Using PET-OMat-S+D3(BJ) in UPET, we calculate the shear modulus of 12 crystals of space group C2 that contain nitrogen one by one until one reaches 162.80 GPa, within 5.00 GPa. For each candidate, the formation energy is already known from previous calculations:

| candidate | formation energy (eV/atom) |
|---|---|
| ScAlN2 | -1.67 |
| AlB5As3N3 | -0.16 |
| Sc3Ga2InN6 | -1.05 |
| Sc3GaIn2N6 | -1.00 |
| Si3Ge3N8 | -0.69 |
| ScInN2 | -0.96 |
| Y2Sc3AlN6 | -1.82 |
| TaNbN2 | -1.25 |
| In5As3N2 | -0.04 |
| YScN2 | -1.98 |
| YSc3Al2N6 | -1.71 |
| Si3Sn3N8 | -0.48 |

For crystals of space group C2 that contain nitrogen, previous results suggest a simple guide: where the formation energy is higher, the shear modulus is mostly lower. The candidates are picked with this in mind.

For Sc3GaIn2N6, the first candidate, the calculated shear modulus is 111.83 GPa.

The result falls short, and the next choice is ScAlN2, whose formation energy of -1.67 eV/atom is lower. It yields 161.69 GPa.

With this result the search is complete, and this is the crystal that was looked for.